This entry records a search for the strain along [001] under uniaxial stress that brings the volume per atom of Y6ScInN8 (C2/m) to 14.18 Å³, with a tolerance of 0.01 Å³. Each run uses PBE in VASP. The settings open to calculation are limited to 0, +0.75, +1.5 and +2.25 %.

The first run, at 0 %, gives 14.13 Å³. At this stage the result is too low. It is known that stretching a crystal usually gives it more volume, so the search moved to +1.5 %, which gave 14.25 Å³. A linear estimate from the last two runs puts the target at roughly +0.62 %. The closest setting available is +0.75 %, and it gives 14.19 Å³. This lies within the tolerance, so the search ends here.

The table below gives every run, in chronological order.

```json
[
  {"strain (%)": 0, "volume per atom (Å³)": 14.13},
  {"strain (%)": 1.5, "volume per atom (Å³)": 14.25},
  {"strain (%)": 0.75, "volume per atom (Å³)": 14.19}
]
```